At which pressure does the elastic constant C13 of LiNbO3 (R3c) come to 110.8 GPa, within 2.0 GPa? This was determined from PET-OMAD-S calculations in UPET 0.3.1. Only the settings 0, 4, 8 and 16 GPa are accessible in the present set of runs.

Starting from 0 GPa, we obtain 68.8 GPa.
4 GPa was tried next, because the first run, made at the end of the range of settings, gave a value that was too low and left candidates on one side only. It gave 86.7 GPa.
From a straight line through the two most recent points, the target lies at roughly 9.4 GPa. At 8 GPa, the closest setting available, we obtain 110.9 GPa.
The result agrees with the target of 110.8 GPa within the tolerance, so the search stopped here.